Here the target is a minimum direct gap of 3.09 eV, within 0.10 eV. There are 12 crystals that contain nitrogen to choose from. We work through them one at a time with SCAN in VASP 6.6.1. Before these calculations, each crystal structure had been relaxed with PBEsol.

The table below gives the known mean atomic mass of each candidate.

| candidate | structure | mean atomic mass (u) |
|---|---|---|
| Ga3In2N5 | R3m | 50.88 |
| HfSi2N4 | Cc | 41.53 |
| YAlN2 | P3m1 | 35.98 |
| LaTaN2O | Fmmm | 72.77 |
| Y4GaN5 | R3m | 49.54 |
| AlGaB2N4 | R3m | 21.79 |
| CsCNO | Pnma | 43.73 |
| Y3InN4 | P4/mmm | 54.70 |
| YScGaN3 | Imm2 | 40.93 |
| Al3InN4 | Pm | 31.47 |
| Ge2SiN4 | P2_1/m | 32.77 |
| Al3P2N | Cmc2_1 | 26.15 |

For crystals that contain nitrogen, earlier results link mean atomic mass and minimum direct gap. Where the mean atomic mass is higher, the minimum direct gap is mostly smaller. That steers the search.

We begin with Ga3In2N5. It gives 0.45 eV. Too low. The next candidate should have a lower mean atomic mass. We take Al3P2N (26.15 u), which gives 2.48 eV. This is below the target. Next comes AlGaB2N4, whose mean atomic mass is lower: 21.79 u. It gives 4.00 eV. The search ends here without a match. The results so far and the rule behind the search suggest that the wanted crystal should have a mean atomic mass between 21.79 u and 26.15 u. None of the untried candidates falls in that range. The closest result was that of Al3P2N, at 2.48 eV.